# Searching films with (100) faces that contain oxygen for a given minimum direct gap

Task: among 13 films with (100) faces that contain oxygen, identify one whose minimum direct gap is 0.442 eV to within 0.100 eV. The minimum direct gap is obtained with PBEsol calculations in VASP, one crystal at a time.

The candidates and their mean nearest-neighbour distances, as found in earlier calculations, are given in the table.

<table>
<tr><th>candidate</th><th>crystal structure</th><th>film</th><th>mean nearest-neighbour distance (Å)</th></tr>
<tr><td>HfSiO4(100)</td><td>P4/nbm</td><td>10.1 Å</td><td>1.7451</td></tr>
<tr><td>HfO2(100)</td><td>Pca2_1</td><td>10.5 Å</td><td>2.0083</td></tr>
<tr><td>K2HgO2(100)</td><td>I4/mmm</td><td>3.9 Å</td><td>2.1807</td></tr>
<tr><td>La2Zn2BiSbO2(100)</td><td>–</td><td>8 Å, Bi at the surface</td><td>2.4566</td></tr>
<tr><td>AgBiTeO(100)</td><td>P4/nmm</td><td>4.1 Å</td><td>2.4060</td></tr>
<tr><td>Zr3Ti2O10(100)</td><td>–</td><td>9 Å, Ti at the surface</td><td>1.9695</td></tr>
<tr><td>TiSnO4(100)</td><td>I-4m2</td><td>3.8 Å</td><td>1.9007</td></tr>
<tr><td>ZrSeO(100)</td><td>P4/nmm</td><td>9.1 Å</td><td>2.3395</td></tr>
<tr><td>In2O3(100)</td><td>C2/m</td><td>5.8 Å</td><td>2.0907</td></tr>
<tr><td>LaZnSbO(100)</td><td>P4/nmm</td><td>8.4 Å</td><td>2.4440</td></tr>
<tr><td>Sn3PbO8(100)</td><td>Cmmm</td><td>6.8 Å</td><td>2.0296</td></tr>
<tr><td>CdSeO4(100)</td><td>Pmn2_1</td><td>6.6 Å</td><td>1.7557</td></tr>
<tr><td>NbPO5(100)</td><td>P4/nmm</td><td>9.7 Å</td><td>1.6065</td></tr>
</table>

For films with (100) faces that contain oxygen, earlier results show the minimum direct gap is mostly smaller where the mean nearest-neighbour distance is larger. That points the way.

The first candidate is AgBiTeO(100). Its minimum direct gap comes out at 0.760 eV. Above target, so the next candidate has a larger mean nearest-neighbour distance. This is La2Zn2BiSbO2(100), at 2.4566 Å, giving 0.239 eV. Too low, so LaZnSbO(100) is tried next, with its smaller mean nearest-neighbour distance of 2.4440 Å. Result: 0.511 eV. This crystal therefore meets the requirement, which ends the search.